We look for a crystal with a longitudinal speed of sound of 6.1 km/s, within 0.1 km/s, among 9 crystals of space group Pm-3m that contain carbon. Candidates are calculated one at a time with PET-OMAD-S, using UPET 0.3.1.

Below is a table of the candidates and their known mean atomic mass.

```
candidate  mean atomic mass (u)
Zr3NbC4                   51.83
Y3AlC                     61.14
Sc3TlC                    70.25
Ti3CdC                    53.60
HfTa3CN3                  96.92
Nb4C3N                    52.71
Zr3TiC4                   46.20
HfTi3C4                   46.27
HfTa3C4                   96.17
```

Since earlier results for crystals of space group Pm-3m that contain carbon mostly pair a higher mean atomic mass with a lower longitudinal speed of sound, the mean atomic mass of each candidate serves as a guide to its longitudinal speed of sound.

1. Starting with HfTa3CN3, the calculated longitudinal speed of sound is 5.8 km/s.
2. That is too low. A candidate with a lower mean atomic mass is needed, so HfTa3C4 (96.17 u) comes next and gives 5.9 km/s.
3. This is too low, so the next candidate has a lower mean atomic mass: Sc3TlC, whose mean atomic mass is 70.25 u. It gives 5.7 km/s.
4. With Sc3TlC, the value moved away from the target despite the rule of thumb, so the mean atomic mass is not the whole story. The search carries on from here. Since the value is too low, the next choice is Y3AlC, with a lower mean atomic mass of 61.14 u. The result is 6.1 km/s.

The search ends with Y3AlC, whose value of 6.1 km/s meets the target after four runs.